Which biaxial strain in the (001) plane gives Sr2VO4 (I4/mmm) a quasiparticle mass enhancement of 2.03? A deviation of up to 0.01 is accepted. The quasiparticle mass enhancement is calculated with PBEsol+DMFT in w2dynamics 1.1.5 on the bands of Quantum ESPRESSO 7.5. Before these calculations, each structure was relaxed with r2SCAN. DMFT describes the paramagnet at 600 K. Only -1.5, -0.75, 0, +0.75 and +1.5 % are open to calculation.

At 0 %, the result is 2.13. The value is too high, and one point gives no direction. A second run at −0.75 % gives 2.08. A linear estimate from the last two points gives about −1.50 %. We run the closest available setting, −1.5 %, and get 2.03. This is within the tolerance. The search ends.

The runs, in the order they were carried out, are collected here.

| strain (%) | mass enhancement |
|---|---|
| 0 | 2.13 |
| −0.75 | 2.08 |
| −1.5 | 2.03 |